### Looking through crystals that contain aluminium for a target value of band gap

Using VASP with G0W0@PBE, candidates among 16 crystals that contain aluminium are calculated one by one until one has a band gap of 10.968 eV, within 0.400 eV. Relaxation of the structures was done separately, with PBEsol, before the runs listed here. Listed below is the mean atomic mass of every candidate, known in advance.

```
candidate          mean atomic mass (u)
AlGaSbAs (Pmm2)                      73
YScAl2N4 (P4mm)                      30
LaYAl2O6 (I-42m)                     38
KAlF4 (Cmmm)                         24
AlGaIn2P4 (Cm)                       56
Sc2AlInN4 (P-4m2)                    36
AlTlAsP (R3m)                        84
Y2AlBN4 (Pm)                         34
AlGaInAs3 (Imm2)                     73
KNaAl2Te4 (I422)                     78
Al3InAs4 (Amm2)                      62
AlInO3 (Imma)                        38
RbKAl2F8 (Cmmm)                      28
KAlF4 (P4/mbm)                       24
Al3GaAs2P2 (Pm)                      45
AlSbP2 (Cm)                          53
```

Among crystals that contain aluminium, a higher mean atomic mass mostly goes with a smaller band gap, according to earlier results. The choice follows this. The first calculation, for YScAl2N4, gives 1.194 eV. The result is below target. Next comes KAlF4 (Cmmm), whose mean atomic mass is lower at 24 u, and it gives 11.002 eV. Match found. The search ends with this crystal.